Screening crystals of three elements by mean nearest-neighbour distance

The question was which of 13 crystals of three elements has a mean nearest-neighbour distance of 2.779 Å, within 0.020 Å. The mean nearest-neighbour distance had to be calculated with PBEsol in the unnamed plane-wave code for one candidate at a time.

The mean atomic mass is already known for every candidate and is listed below:

```
candidate  structure  mean atomic mass (u)
NbNiGe        P6_3mc                    75
HfSiC2          P3m1                    58
ZrNb3N4        P-6m2                    53
Y2HfB6          R-3m                    47
Al5CuSe8       F-43m                    59
VAg3O4          C2/c                    55
CsCu3S2         C2/m                    65
Al3InN4       I4/mmm                    31
Ga2InC2       I4/mmm                    56
Y2AlN3        P6_3mc                    41
Pd2SiGe       Pmn2_1                    78
AgAu2Pt3        Amm2                   181
GeSn2P4       P2_1/m                    62
```

Among crystals of three elements, a higher mean atomic mass has mostly gone together with a larger mean nearest-neighbour distance in earlier results, and this guided the search.

1. The search began with NbNiGe, which gave 2.459 Å.
2. As the value was too low, I moved to Pd2SiGe, whose mean atomic mass of 78 u is higher. It gave 2.458 Å.
3. With Pd2SiGe the result moved the wrong way, contrary to expectation from the mean atomic mass. Other factors evidently play a part, and I carried on with the search. As the value was too low, I moved to AgAu2Pt3, whose mean atomic mass of 181 u is higher. It gave 2.767 Å.

This is the crystal sought. The search took three runs in total.